Screening crystals that contain germanium for a chosen formation energy

Goal: find, among 13 crystals that contain germanium, one with a formation energy of -0.75 eV/atom (±0.10 eV/atom). Each candidate is calculated in turn with MACE-MPA-0 in MACE 0.3.16.

Here are the candidates with their mean nearest-neighbour distance, taken from earlier calculations:

```
candidate,structure,mean nearest-neighbour distance (Å)
Ni4Pt4Si5Ge3,Pm,2.37
Ge2Sn3C3,R3m,2.16
MgGeO3,C2/c,1.82
NiPdGe2,P4mm,2.48
NiGe,Pnma,2.35
RuWGe2,Heusler,2.67
Ge3As4,P31c,2.48
SiGeSn2S8,Cmm2,2.35
Mg4SiGe2SnN8,P1,1.91
Zr2Ge2SO,P4mm,2.53
HfTiGe2O6,I4mm,1.98
SiGe2PbSe5,Cm,2.55
SrGe2PbO6,P4/mmm,2.10
```

Among crystals that contain germanium, those with a larger mean nearest-neighbour distance have mostly had a higher formation energy in earlier results. That guides which candidate to try.

First candidate NiGe, result -0.31 eV/atom. Above the target. A smaller mean nearest-neighbour distance is tried with Ge2Sn3C3 (2.16 Å), which gives 0.65 eV/atom. The result of Ge2Sn3C3 moved away from the target, so the mean nearest-neighbour distance is only part of the picture. Since the value is too high, the next candidate is Mg4SiGe2SnN8, whose mean nearest-neighbour distance is smaller (1.91 Å). Result: -0.72 eV/atom. So this one matches -0.75 eV/atom, and the search ends here.